Calculations with PBEsol+D3(BJ) in GPAW are used to locate the pressure at which the density of MgH2O2 (P-3m1) reaches 2.60 g/cm³ to within 0.01 g/cm³. Runs are limited to 0, 1.5, 3 and 6 GPa, and no intermediate settings are available.

The initial calculation at 0 GPa yields 2.55 g/cm³.

So far the value is too low. It is known that pressure raises the density. The search therefore moves to 1.5 GPa, which gives 2.60 g/cm³.

The deviation from the target is now within the tolerance. In all, two runs were made.